Target: a formation energy of -2.01 eV/atom, within 0.07 eV/atom. Candidates: 14 crystals that contain antimony. Each is calculated in turn with SevenNet-0 in SevenNet.

Candidates with their known mean atomic mass:

| candidate | structure | mean atomic mass (u) |
|---|---|---|
| Al4BSbAs4 | Imm2 | 54.0 |
| Al2Ga3Sb2As3 | I-4m2 | 73.1 |
| Al5SbAs2P2 | R3m | 46.8 |
| MnPtSb | half-Heusler | 123.9 |
| AgSbF4 | R-3m | 50.9 |
| NbSb2O7F | Cmmm | 42.5 |
| Ge2Sb2TeSe2S2 | Cm | 82.0 |
| In3SbAs2 | P3m1 | 102.7 |
| Mn4Co8Pb3Sb | Pm-3m | 89.7 |
| Ga5SbAs2P2 | R3m | 68.2 |
| LiSbSe2 | R-3m | 71.7 |
| K2NbSbO6 | P4/mmm | 38.9 |
| ZrNi2Sb | Heusler | 82.6 |
| La5Sb3 | P6_3/mcm | 132.5 |

In earlier results for crystals that contain antimony, mean atomic mass and formation energy mostly rise together. A candidate with a higher mean atomic mass is therefore expected to have a higher formation energy.

1. Starting with Ga5SbAs2P2 gives -0.31 eV/atom.
2. Too high. Next comes K2NbSbO6, with a lower mean atomic mass of 38.9 u. Result: -2.02 eV/atom.

The result lies within the tolerance, so this is the crystal being sought.